Target: volume per atom of LiInO (P4/mmm) equal to 13.44 Å³ (tolerance 0.02 Å³). Varied: biaxial strain in the (001) plane. Method: PBEsol, the unnamed code. Calculations are available only at 0, +0.5, +1 and +1.5 %.

Run 1: 0 %, result 13.21 Å³. Value so far: too low. Physically, stretching a crystal usually gives it more volume. The search therefore moves to +0.5 %, with the result 13.32 Å³. The last two runs, joined by a straight line, give an estimate of +1.05 %. At +1 %, the nearest setting available, the result is 13.44 Å³. That lies within the tolerance, so no further runs are made.